### InAlN2 (P-6m2): control of the lattice parameter a by variation of the pressure

The question addressed here is which pressure yields a lattice parameter a of 3.534 Å for InAlN2 (P-6m2), within 0.004 Å. It is answered by SCAN calculations in VASP. Only the settings 0, 4, 8 and 16 GPa could be sampled in the runs.

The initial run is performed at 0 GPa and gives 3.554 Å.

Because pressure usually shortens the lattice parameters, and the current value is too high, the search was moved to 4 GPa. There, 3.535 Å was obtained. The target value, 3.534 Å, is thus reached within the tolerance, and the search was stopped.